# Finding the biaxial strain in the (0001) plane that gives WMoSe2S2 (P-6m2) a chosen strain normal to the plane

For WMoSe2S2 (P-6m2), which biaxial strain in the (0001) plane gives a strain normal to the plane of 0.87 %, within 0.10 %? We answer this with calculations in GPAW, using PBE+D3(BJ). Only the settings -3, -1.5, +1.5 and +3 % are available for calculation.

The search starts at -1.5 %. The result there is 0.54 %.

So far the result is too low. Given that a crystal that is stretched in a plane usually gets thinner across it, the setting on the side indicated is -3 %, and it yields 1.11 %. The target of 0.87 % lies between the results for -3 % and -1.5 %, which are neighbouring settings, yet neither result falls within the tolerance. The closer of the two is -3 %, with 1.11 %. A straight line between the two results reaches the target at about -2.4 %.